The task is set for Ge11Sn5 (Pm). At which share of Sn replaced by Si does its density come to 4.58 g/cm³, within 0.05 g/cm³? Calculations with GFN1-xTB in tblite are used to answer this. The runs are limited to 0, 40, 60 and 80 %.

First, 40 % is tried. It gives 4.93 g/cm³. This is too high. From one run, the direction is not known. So a second run is made at 60 %. It gives 4.69 g/cm³. The step went the right way. It fell short, so 80 % is taken next. It gives 4.44 g/cm³. The target of 4.58 g/cm³ is bracketed by 60 % and 80 %. These settings are neighbours, so nothing lies between them. Neither result is within the tolerance. 60 % gives the closest value, 4.69 g/cm³. The estimate from a straight line between the two is about 69 %.